For Hf3VS8 (P-3m1), we vary the biaxial strain in the (0001) plane until the strain normal to the plane matches -0.69 % to within 0.10 %, calculated with rVV10 in the unnamed code. Calculations are available only at -2, -1, +1 and +2 %.

The first run, at +2 %, gives -1.30 %. The value obtained so far is too low. It is known that a crystal that is stretched in a plane usually gets thinner across it, so the search moves to -1 % and obtains 0.68 %. A linear estimate from the last two points places the target near +1.1 %. We run the closest setting, +1 %, and obtain -0.66 %. The result is close enough to the target of -0.69 %, so no further runs are needed.